**Locating the share of Si replaced by Ge at which Si5SnN8 (Pm) reaches a set effective electron mass**

Target: an effective electron mass of 0.354 mₑ for Si5SnN8 (Pm), give or take 0.007 mₑ. The setting to find is the share of Si replaced by Ge. Calculations are done with LDA in CP2K. The available settings are 40, 60, 80 and 100 %. There are no runs at any other setting.

First run, at 40 %: 0.404 mₑ. We started at one end of the settings and landed too high. So the search continues on the only side left, with 80 %, giving 0.305 mₑ. On a straight line through the last two results, the target sits at about 60 %. At 60 %, the nearest setting, we get 0.354 mₑ. That meets the target of 0.354 mₑ within the tolerance, which ends the search.